At which biaxial strain in the (0001) plane does NiS (NiAs type) have a volume per atom of 12.238 Å³, to within 0.030 Å³? Calculations with LDA in SIESTA are used to answer this. At present, the calculations can be carried out at -2.4, -1.2, 0, +1.2 and +2.4 % only.

At 0 %, the first result is 12.496 Å³. At present the value is too high. Physics tells us that stretching a crystal usually gives it more volume, so -1.2 % comes next. Its result is 12.350 Å³. A straight line through the last two runs reaches the target at about -2.1 %. The nearest available setting is -2.4 %, which gives 12.228 Å³. Here the result falls within the tolerance around the target 12.238 Å³, and the search ends.